Screening crystals of space group R3m that contain antimony for a target value of the volume per atom

From 12 crystals of space group R3m that contain antimony, a crystal is to be identified whose volume per atom is 30.5 Å³, within 0.4 Å³. The volume per atom is obtained one candidate at a time from r2SCAN calculations in VASP.

The table below lists the mean atomic mass of each candidate, which is already known.

<table>
<tr><th>candidate</th><th>mean atomic mass (u)</th></tr>
<tr><td>Al5SbP2N2</td><td>35</td></tr>
<tr><td>AlGa3Sb3P</td><td>79</td></tr>
<tr><td>Ga5Sb2As3</td><td>82</td></tr>
<tr><td>In2AuSn2Sb</td><td>131</td></tr>
<tr><td>Al7Sb3P4</td><td>48</td></tr>
<tr><td>Ga5SbAs2P2</td><td>68</td></tr>
<tr><td>Ga7Sb3P4</td><td>70</td></tr>
<tr><td>Al7Sb2P5</td><td>42</td></tr>
<tr><td>Ga4In3Sb2As5</td><td>89</td></tr>
<tr><td>AlGa3InSb5</td><td>96</td></tr>
<tr><td>B7Sb3P4</td><td>40</td></tr>
<tr><td>AlIn3Sb3N</td><td>94</td></tr>
</table>

Since earlier results for crystals of space group R3m that contain antimony show that a higher mean atomic mass mostly accompanies a larger volume per atom, this relation serves as a guide in choosing among the candidates. The first candidate is Al7Sb3P4, whose volume per atom comes out as 24.1 Å³. To raise the result, the search moves to a higher mean atomic mass: Ga4In3Sb2As5, with 89 u, gives 27.0 Å³. The value is too low. Taking AlIn3Sb3N next, whose mean atomic mass is 94 u and thus higher, gives 27.5 Å³. Since the value is too low, a candidate with a higher mean atomic mass is chosen, namely AlGa3InSb5 (96 u). The calculation gives 30.2 Å³. The result matches the target of 30.5 Å³ within the tolerance, so this crystal is the one looked for, found after four runs.